To locate the thickness of a film with (100) faces giving a minimum direct gap of 6.03 eV (within 0.01 eV) for CsClO3 (Pmn2_1), a series of r2SCAN calculations was run in VASP 6.6.1. All crystal structures had been relaxed with PBE before these calculations. The grid of settings comprised 6.6, 9.8, 13.1 and 16.4 Å only.

A first calculation was made at 16.4 Å and gave 5.75 eV. Since the result from the extreme setting used first was too low, all remaining candidates lay on one side of it. The run with 9.8 Å followed and yielded 5.81 eV. Proceeding further in the same direction, to 6.6 Å, gave 6.03 eV. The result met the target of 6.03 eV within the tolerance, so no further runs were made.